At which pressure does the density of CoPtO2 (R-3m) reach 11.439 g/cm³, within 0.020 g/cm³? We answer this with SevenNet-l3i5 calculations in SevenNet 0.13.0. Only the settings 0, 5, 10 and 15 GPa are available for runs.

The search begins at 0 GPa, with a result of 11.243 g/cm³. So far the result is too low. We know that pressure raises the density. This points to 10 GPa as the next setting, which gives 11.484 g/cm³. Since the runs at 0 GPa and 10 GPa bracket the target, we try 5 GPa in between and get 11.384 g/cm³. The settings 5 GPa and 10 GPa are neighbours, and the target of 11.439 g/cm³ lies between their results. Neither result is within the tolerance. The closest is 10 GPa, with 11.484 g/cm³. A straight line between the two results reaches the target at about 7.7 GPa.

Below, the runs described above are listed in the order they were made.

```
pressure (GPa)  density (g/cm³)
0                        11.243
10                       11.484
5                        11.384
```